Which of 12 crystals of space group Pmm2 has a minimum optical phonon frequency of 64 cm⁻¹, within 4 cm⁻¹? The minimum optical phonon frequency is calculated with PET-MAD-S 1.6 in UPET 0.3.1, one candidate at a time.

From earlier calculations, the bulk modulus is known for each candidate. The values are:

| candidate | bulk modulus (GPa) |
|---|---|
| SrZr2PbS6 | 49.69 |
| MgCdHg2Te4 | 38.55 |
| ZrWC2 | 258.03 |
| SiGeSn2 | 53.52 |
| AlInBiP | 53.66 |
| Al2Ga4AsP5 | 76.21 |
| Mg5Cd3 | 45.98 |
| TiMoN2 | 250.66 |
| Al5InP6 | 76.92 |
| GeSn2Pb | 41.61 |
| CuAg5Bi2 | 75.60 |
| AlCuSeS | 76.13 |

Earlier results for crystals of space group Pmm2 show that those with a higher bulk modulus mostly have a higher minimum optical phonon frequency. This guides the choice of candidates. The first candidate is ZrWC2. Its minimum optical phonon frequency comes out as 132 cm⁻¹. Above target, so the next candidate is TiMoN2, with a lower bulk modulus of 250.66 GPa. It gives 245 cm⁻¹. TiMoN2 moved the value away from the target. The bulk modulus is therefore not the only factor, and the search continues. Since the value is above the target, the search moves to a lower bulk modulus. MgCdHg2Te4, at 38.55 GPa, yields 18 cm⁻¹. By a linear estimate, the target corresponds to a bulk modulus of about 81.53 GPa. Among the remaining crystals, Al5InP6 at 76.92 GPa is closest. It gives 69 cm⁻¹. Fitting a straight line to the last two points places the target near a bulk modulus of 73.16 GPa. CuAg5Bi2, with 75.60 GPa, is nearest among those left and yields 28 cm⁻¹. Too low. A crystal with a higher bulk modulus is chosen, Al2Ga4AsP5 (76.21 GPa), and gives 63 cm⁻¹. The search ends with this crystal.